Selecting from crystals that contain hafnium by band gap

Among 13 crystals that contain hafnium, we look for a band gap of 2.271 eV, within 0.100 eV. The band gap of each candidate is calculated in turn, with PBE in VASP. The table below lists the mean nearest-neighbour distance of each candidate, taken from earlier calculations.

| candidate | structure | mean nearest-neighbour distance (Å) |
|---|---|---|
| Sr2CaHf2O7 | I4mm | 2.1719 |
| HfAl2PbO6 | Imm2 | 1.9801 |
| Hf2Nb4B3C2 | C2 | 2.2315 |
| HfSi2SnS8 | Pmmm | 2.3772 |
| Ba2SrHf3O9 | P-3m1 | 2.2599 |
| ZrHf7Si8 | C2 | 2.5717 |
| HfAl | WC type | 2.9942 |
| Hf3SnO8 | C2/m | 2.0920 |
| Zr2HfO6 | P-3m1 | 2.2019 |
| HfO2 | P3_121 | 1.9501 |
| Ba3HfTi2O9 | P4/mmm | 2.1819 |
| Zr2HfS3 | R32 | 2.6256 |
| HfSn3Te8 | R-3m | 2.9400 |

The search is guided by a trend seen in earlier results for crystals that contain hafnium, where a larger mean nearest-neighbour distance mostly goes with a smaller band gap.

We start with HfO2. Its band gap is 4.472 eV. The result is above the target, so the next candidate should have a larger mean nearest-neighbour distance. We take Ba2SrHf3O9, whose mean nearest-neighbour distance is 2.2599 Å, and get 3.596 eV. A straight line through the last two results puts the target at a mean nearest-neighbour distance of about 2.7285 Å. Of the candidates left, Zr2HfS3 comes nearest, with 2.6256 Å, and it gives 0.000 eV. Fitting a straight line through the last two points, we aim for a mean nearest-neighbour distance of about 2.3946 Å. That leads us to HfSi2SnS8 (2.3772 Å), which gives 0.000 eV. After four runs, the search ends without a match. The results so far, together with the rule that guided the search, place the wanted crystal at a mean nearest-neighbour distance between 2.2599 Å and 2.3772 Å, but none of the untried candidates falls in that range. The closest result was that of Ba2SrHf3O9, at 3.596 eV.